### Worked example: finding the share of Si replaced by Ge at which Si3SnO8 (C2) reaches a chosen lattice parameter a

In this exercise we ask at which share of Si replaced by Ge the lattice parameter a of Si3SnO8 (C2) reaches 7.1550 Å, within 0.0060 Å. We answer it with r2SCAN calculations in the unnamed code. Keep in mind that results can be obtained for 0, 33.3, 66.7 and 100 % only, so those are the settings we can check.

As a starting point we take 66.7 %, which gives 7.0577 Å.

Too low so far. To see which way the value moves, we make a second run at 100 %, which gives 7.0306 Å.

The last step went the wrong way, so we try 33.3 %, on the other side. This gives 7.1095 Å.

The last step went the right way but not far enough, so we go further to 0 %. This gives 7.1532 Å.

The result falls within the tolerance, so the search is finished after four runs.